## Mo (bcc): lattice parameter a as controlled by share of Mo replaced by Sr

Using r2SCAN in the unnamed plane-wave code, the share of Mo replaced by Sr was adjusted from run to run to bring the lattice parameter a of Mo (bcc) to 3.150 Å, within 0.002 Å. The available settings are limited to 0, 1.85, 3.12 and 6.25 %.

Run 1 is at 1.85 % and gives 3.163 Å. Too high so far. To establish the direction, a second point is taken at 0 %, which yields 3.151 Å. As this is close enough to the target of 3.150 Å, no further runs were needed.